At which share of N replaced by As does the density of PtN2 (Pa-3) come to 10.696 g/cm³, within 0.040 g/cm³? This was answered with PBEsol calculations in VASP. Runs were possible only at 0, 25, 50, 87.5 and 100 %.

The first run, at 50 %, gave 11.879 g/cm³.
Too high, but one point did not fix the direction. A second run at 0 % gave 13.403 g/cm³.
The last two results, joined by a straight line, pointed to about 89 %. The nearest setting was 87.5 %, which gave 10.792 g/cm³.
The last step went the right way but not far enough, so the next run was at 100 %. It gave 10.697 g/cm³.
The tolerance was met at this point, and the search for 10.696 g/cm³ was complete.